This page records a search for the pressure that brings the mean nearest-neighbour distance of GeSb2Se4 (I-4m2) to 2.8096 Å (tolerance 0.0010 Å), using r2SCAN in VASP. The only settings available for runs are 0, 0.5, 1 and 1.5 GPa.

First run: 0 GPa, result 2.8168 Å.

The result so far is too high. Since pressure usually brings the atoms closer together, I moved to 1 GPa, which gives 2.8016 Å.

A straight line through the last two runs reaches the target at about 0.47 GPa. The nearest setting available is 0.5 GPa, which gives 2.8098 Å.

This meets the target of 2.8096 Å within the tolerance, and I stopped after three runs.